We want to know at which biaxial strain in the (100) plane the volume per atom of FeSbO4 (I-4m2) comes to 12.799 Å³, give or take 0.020 Å³. The calculations were done with r2SCAN in the unnamed code. Keep in mind that we can run it at 0, +0.8, +1.6 and +2.4 %, and at no other setting.

At 0 %, the first calculation gave 12.349 Å³. The value so far is too low. Since stretching a crystal usually gives it more volume, the next setting belongs on the side that corrects this, so I tried +0.8 %, which gives 12.495 Å³. Going by a straight line through the last two points, the target should be reached near +2.47 %. The nearest available setting, +2.4 %, gave 12.792 Å³. This result is close enough to 12.799 Å³, so no further runs are needed. The search took three runs in total.

The table below lists every run from the steps above, in the order they were done.

| strain (%) | volume per atom (Å³) |
|---|---|
| 0 | 12.349 |
| 0.8 | 12.495 |
| 2.4 | 12.792 |